We look for the pressure at which BaSnSO2 (P4/mmm) has a mean nearest-neighbour distance of 2.3825 Å. A difference of 0.0020 Å is allowed. The runs use SevenNet-l3i5 in SevenNet. The available settings are 0, 1.5, 3 and 6 GPa. Runs at any other setting are not possible.

At 0 GPa, the first run gives 2.3944 Å. So far the result is too high. Because pressure usually brings the atoms closer together, the next setting is 3 GPa. It gives 2.3714 Å. The linear estimate from the last two runs is about 1.6 GPa. The closest setting we can use is 1.5 GPa. There the result is 2.3825 Å. It is within the tolerance. So three runs were enough to reach the target.